## Strain along [001] under uniaxial stress and the volume per atom of SiGe3O8 (C2/m)

This search determines the strain along [001] under uniaxial stress that brings the volume per atom of SiGe3O8 (C2/m) to 8.98 Å³ (tolerance 0.01 Å³). Each run is a PET-OMAD-S calculation in UPET 0.3.1. Runs are available only at -1, 0, +1 and +2 %.

The first run, at 0 %, gives 9.01 Å³.

The result so far is too high. Since stretching a crystal usually gives it more volume, the next run uses −1 %, which gives 8.98 Å³.

This is within the tolerance, and the search ends.